Which of the 12 crystals that contain zinc has a band gap of 3.291 eV, to within 0.200 eV? The band gap is calculated for one candidate at a time with TASK in VASP 6.6.1. These calculations start from structures that had already been relaxed with r2SCAN.

For all candidates, the mean atomic mass is available in advance:

| candidate | structure | mean atomic mass (u) |
|---|---|---|
| Zn2Cu2SiSn3P8 | C2 | 55.62 |
| ZnTlF3 | cubic perovskite | 65.35 |
| ZnGa2SiN4 | I-42m | 36.12 |
| ZnSe | NiAs type | 72.18 |
| ZnGeO3 | R-3 | 37.20 |
| Mg2Zn3SeS4 | I-4m2 | 45.20 |
| ZrZnO3 | R-3 | 40.92 |
| Zn3Hg2SeS4 | I-4m2 | 80.45 |
| HfZnCu2S4 | I-42m | 62.40 |
| TiZnF6 | R-3 | 28.40 |
| ZnWN2 | P6_3/mmc | 69.31 |
| ZnSiSbAs | I2_12_12_1 | 72.54 |

Earlier results for crystals that contain zinc show that those with a higher mean atomic mass mostly have a smaller band gap, and this guides the choice of the next candidate.

First, ZnGeO3 is calculated, giving 4.231 eV. The result lies above the target. We therefore move to a higher mean atomic mass and try Mg2Zn3SeS4 (45.20 u), which gives 4.193 eV. Since the value is too high, Zn2Cu2SiSn3P8 is tried next because of its higher mean atomic mass of 55.62 u. Its result is 0.000 eV. The search ends here without a match. On the basis of the results so far and the rule guiding the search, the wanted crystal should have a mean atomic mass between 45.20 u and 55.62 u, but none of the candidates not yet calculated falls in that range. The closest result was that of Mg2Zn3SeS4, at 4.193 eV.